Adjusting the uniaxial stress of ZrTaNb2N4 (P-6m2) by strain along [0001] under uniaxial stress

The aim is to find the strain along [0001] under uniaxial stress at which the uniaxial stress of ZrTaNb2N4 (P-6m2) reaches 17.4 GPa, within 2.0 GPa. This is determined by calculations with r2SCAN in VASP. The set of admissible settings is restricted to -3, -1.5, +1.5 and +3 %.

The search begins at -3 %, where the result is -17.9 GPa. At this stage the result is too low. It is known that more stretching needs more tensile stress. The search therefore moves to -1.5 %, where the calculated value is -8.9 GPa. The straight line through the two latest results crosses the target at about +2.9 %. Accordingly, the next run is made at +3 %, the closest available setting. It gives 16.8 GPa. The result matches the target within the tolerance, and the workflow stops after three runs.